Finding the strain along [0001] under uniaxial stress that sets the basal-plane lattice thermal conductivity at 300 K of MgCdS2 (P3m1)

For MgCdS2 (P3m1), the basal-plane lattice thermal conductivity at 300 K should be 10.91 W/(m K), within 0.07 W/(m K). Which strain along [0001] under uniaxial stress gives this? PET-OMAD-S+D3(BJ) calculations in UPET are used to find out. We can run the calculation at -1.5, 0, +1.5 and +3 % only.

Start at 0 %. The result is 10.08 W/(m K). The value is below the target. The direction is not yet known. A second run at -1.5 % gives 9.54 W/(m K).

The last two runs give a straight line. It reaches the target at about +2.3 %. We run at +3 %, the nearest setting, and get 10.96 W/(m K). The value lies within the tolerance, so we stop.